The electron affinity of 12 single layers is computed candidate by candidate at the LDA level in ABINIT until a value of 5.740 eV within 0.060 eV is obtained. The crystal structures were not relaxed in these calculations but taken from a prior relaxation with PBE+D3(BJ). Values of the band gap from earlier calculations are given below for all candidates.

| candidate | band gap (eV) |
|---|---|
| WO2 | 1.4 |
| GaSe | 1.9 |
| SnS2 | 1.4 |
| WMoS4 | 1.8 |
| GeS2 | 1.2 |
| GaS | 2.3 |
| WSe2 | 1.6 |
| WMo2S6 | 1.7 |
| InSe | 1.5 |
| PtO2 | 1.6 |
| BiSbBr6 | 2.5 |
| WMoO4 | 1.1 |

In previous results for single layers, the band gap and the electron affinity tend to move in opposite directions, so a larger band gap is taken to indicate a smaller electron affinity when candidates are selected.

A value of 4.266 eV is obtained for WMoS4, the first candidate. As the result is too low, WMoO4 is calculated next, its band gap of 1.1 eV being smaller. It yields 5.748 eV. This result is within the tolerance, so this crystal was identified as the one sought.